## Search over strain along [111] under uniaxial stress for a target volume per atom of Rb2KVF6 (Fm-3m)

Calculations with PBEsol, performed in GPAW 26.7.0, were used to establish at which strain along [111] under uniaxial stress the volume per atom of Rb2KVF6 (Fm-3m) came to 17.30 Å³ within a tolerance of 0.01 Å³. Runs were possible only at the following settings: -3.6, -2.4, -1.2 and 0 %.

Starting at -2.4 %, the calculation gave a value of 17.23 Å³.
The current value was too low, and because stretching a crystal usually gives it more volume, the search turned to the side this implied. At -1.2 % the result was 17.27 Å³.
The last two results, joined by a straight line, pointed to roughly -0.3 %. Since 0 % was the nearest available setting, the run was made there, giving 17.31 Å³.
This value satisfied the tolerance set for the target, and the search finished after three runs in total.